This section identifies which of 13 sheets that contain iodine reaches a band gap of 2.12 eV to within 0.05 eV. Each candidate is calculated in turn with PBE in Quantum ESPRESSO 7.5. For each candidate, the mean nearest-neighbour distance from earlier calculations is given below.

```
candidate   mean nearest-neighbour distance (Å)
Bi2I3Br2Cl                                 2.92
Cr2I5Cl                                    2.61
HgI2                                       2.86
BiI3                                       3.12
InAgI2                                     2.95
PbIBr                                      3.15
Cr2ICl5                                    2.40
ZnAlGaP2I2                                 2.41
As2I3Br2Cl                                 2.68
ZnAl2P2I2                                  2.42
MgCdI4                                     2.97
Sb2I3Br2Cl                                 2.85
LiAlI4                                     2.79
```

Earlier results for sheets that contain iodine link a larger mean nearest-neighbour distance to a larger band gap in most cases, and the candidates are chosen accordingly.

The first candidate is ZnAlGaP2I2, with a calculated band gap of 1.82 eV. The value is too low. We therefore turn to Cr2I5Cl, whose mean nearest-neighbour distance is larger at 2.61 Å, and obtain 1.19 eV. Against the rule of thumb, Cr2I5Cl leads away from the target, indicating that the mean nearest-neighbour distance alone does not decide the result. We continue the search. To raise the result, we select BiI3, with a larger mean nearest-neighbour distance of 3.12 Å. Its value is 2.58 eV. A straight line through the last two results puts the target at a mean nearest-neighbour distance of about 2.95 Å. Of the remaining candidates, InAgI2 comes nearest (2.95 Å), and it gives 2.15 eV. It is the crystal that was looked for, and the search ends here.